### A Debye temperature to order: picking from crystals that contain tin

The goal is a crystal with a Debye temperature of 283 K, within 20 K, from a pool of 10 crystals that contain tin. Calculations with SevenNet-0, run in SevenNet, check the candidates one by one.

Each candidate's mean nearest-neighbour distance has been calculated before. The values are as follows.

```
candidate    structure  mean nearest-neighbour distance (Å)
CaTa4Sn3O14       R-3m                                2.083
ZnSn3Te4         Pm-3m                                3.124
Si5Ge6Sn          Pmm2                                2.439
GeSn          wurtzite                                2.687
CaMoSnO6          P312                                2.022
SnPb2O6           C2/m                                2.124
Si3Ge2SnN8          C2                                1.782
Al2Ga2SnO8        C2/m                                1.887
Si5Sn2Pb         P-42m                                2.499
PdRuSn8          I-4c2                                2.793
```

Within crystals that contain tin, earlier results link a larger mean nearest-neighbour distance to a lower Debye temperature in most cases. That link steers the choice.

We begin with CaMoSnO6. Its Debye temperature comes out as 377 K. That is too high, so the next candidate should have a larger mean nearest-neighbour distance: SnPb2O6, at 2.124 Å. It gives 287 K. This is the crystal the search was looking for, found after two runs.